Aim: find the biaxial strain in the (001) plane at which the in-plane stress of HfSiGeN4 (Cm) reaches −10.71 GPa, within 0.90 GPa. Calculations with PBE in Quantum ESPRESSO answer this. Calculations can be done at -2.4, -1.2, +1.2 and +2.4 % and at no other setting.

The first run, at +2.4 %, gives 7.98 GPa.
The value is too high. We know that more stretching needs more tensile stress. So we move to −1.2 %. The result is −4.91 GPa.
From the last two runs, a straight line puts the target at about −2.8 %. At −2.4 %, the closest setting, the run gives −10.41 GPa.
The result is close enough to the target. No further run is needed.